Which of the crystals that contain oxygen has the wanted shear modulus?

This search looks among 14 crystals that contain oxygen for a shear modulus of 27.43 GPa within 2.00 GPa. Candidates are taken one by one, and each is calculated with SevenNet-l3i5 in SevenNet 0.13.0.

From earlier calculations we already know the formation energy of every candidate, as the following table shows.

| candidate | formation energy (eV/atom) |
|---|---|
| AlGaIn2O6 (P-6m2) | -1.994 |
| CaSnBi2O6 (R-3) | -1.718 |
| MgSc3ZnAlO8 (R3m) | -2.985 |
| ScInSi2O7 (C2) | -2.700 |
| Sr2NbRuO6 (P4/mmm) | -2.325 |
| Ca2ZrPbO6 (P4/mmm) | -2.264 |
| LiHf2BiO6 (R3) | -2.700 |
| MgZn8SnO10 (P-4) | -1.477 |
| Zr2SiGeO8 (I-4) | -2.754 |
| Mg3Zn2CdO6 (P3m1) | -1.942 |
| AlGaCu2O4 (P-31m) | -1.703 |
| Mg3ZnO4 (R-3m) | -2.351 |
| La3AlO6 (Amm2) | -3.261 |
| Zn3CdS2O2 (Amm2) | -0.976 |

Earlier results for crystals that contain oxygen show that those with a higher formation energy mostly have a lower shear modulus, and we use this to guide the choice. Starting with Mg3ZnO4, we obtain 81.63 GPa. The result is too high. Going to a higher formation energy leads us to Zn3CdS2O2 (formation energy -0.976 eV/atom), with a result of 21.26 GPa. Because the last result is too low, the next choice is MgZn8SnO10, a crystal with a lower formation energy (-1.477 eV/atom). It gives 26.24 GPa. This crystal meets the target within the tolerance, and no further candidates need to be checked.